# Search over strain along [001] under uniaxial stress for a target transverse strain of SnSb (rock salt)

At which strain along [001] under uniaxial stress does the transverse strain of SnSb (rock salt) reach 0.111 %, within 0.010 %? PBEsol calculations in VASP answer this. Calculations are available only at -1, -0.5, +0.5 and +1 %.

Starting at +1 %, the run gives −0.099 %. So far the value is too low. It is known that a crystal that is stretched in one direction usually shrinks across it. Accordingly +0.5 % is tried next and yields −0.049 %. A straight line through the last two runs reaches the target at about −1.10 %. The nearest available setting, −1 %, gives 0.104 %. This satisfies the tolerance. No more settings are tried.